**Dependence of the volume per atom of SnSe2 (CdI2 type) on strain along [11-20] under uniaxial stress**

For SnSe2 (CdI2 type), we seek the strain along [11-20] under uniaxial stress giving a volume per atom of 25.577 Å³, with a tolerance of 0.008 Å³, from PBE+D3(BJ) calculations carried out in GPAW. Calculations are available only at 0, +0.5, +1 and +1.5 %.

Starting at 0 %, we obtain 25.472 Å³.

The value so far is too low. Since stretching a crystal usually gives it more volume, the next run used +0.5 %, which gave 25.515 Å³.

The linear estimate from the last two runs places the target near +1.22 %. We run at +1 %, the closest available setting, and obtain 25.555 Å³.

From the last two runs, a linear estimate puts the target at about +1.28 %. The closest available setting is +1.5 %, which gives 25.594 Å³.

The search ends unsuccessfully: +1 % and +1.5 % are neighbours whose results enclose 25.577 Å³, yet both miss the tolerance. Interpolating linearly gives about +1.28 %. Of the two, +1.5 % is closer, at 25.594 Å³.

For reference, the table gives all runs in the sequence in which they were performed.

```
strain (%)  volume per atom (Å³)
0                         25.472
0.5                       25.515
1                         25.555
1.5                       25.594
```